SrNbO3 (cubic perovskite): solving for the biaxial strain in the (001) plane that yields a given volume per atom

The question here is at which biaxial strain in the (001) plane the volume per atom of SrNbO3 (cubic perovskite) reaches 13.27 Å³, within 0.02 Å³. We answer it with r2SCAN calculations in VASP. The settings available for a run are -1, -0.5, 0, +0.5 and +1 %, and nothing in between.

Running at -0.5 % first, we obtain 13.08 Å³. So far the value is too low, and stretching a crystal usually gives it more volume. That points to 0 % as the next setting, and it gives 13.17 Å³. Drawing a straight line through the last two points puts the target near +0.56 %. We run at +0.5 %, the closest setting we can use, and get 13.27 Å³. Since the value is within the tolerance, the workflow stops at this point.